## Search among crystals that contain lithium for a target band gap

We search 12 crystals that contain lithium for a band gap of 1.52 eV, within 0.10 eV. Each candidate is calculated in turn with revTPSS in VASP. Relaxation of the structures was done earlier with PBE, not with the method used here. The candidates and their known mean atomic mass are listed here.

| candidate | mean atomic mass (u) |
|---|---|
| LiAu3 (I4/mmm) | 149 |
| LiGaS2 (R3m) | 35 |
| Li2Mg2Pb2O5 (P-3m1) | 51 |
| SrLi4Pb3N4 (I-42m) | 66 |
| Sr3Li4PbN4 (I-42m) | 46 |
| LiCu3Sn2 (P-3m1) | 72 |
| Li2Nb2PbO7 (I4/mmm) | 43 |
| Li2CdGeO4 (C222_1) | 33 |
| LiTaNbHO6 (R3) | 38 |
| Sr2Li2Mg2O5 (P-3m1) | 29 |
| Li2TaNbO6 (R3) | 38 |
| SrLi2Nb2O7 (I4/mmm) | 33 |

Earlier data on crystals that contain lithium show a trend. A higher mean atomic mass mostly comes with a smaller band gap.

1. The first candidate is Sr3Li4PbN4. Its band gap comes out at 0.64 eV.
2. The result falls short of the target. We move to Sr2Li2Mg2O5, with a lower mean atomic mass of 29 u, and get 3.21 eV.
3. The value is above the target, so we pick a higher mean atomic mass. Li2Nb2PbO7 has 43 u and gives 1.51 eV.

This crystal is the one that was looked for.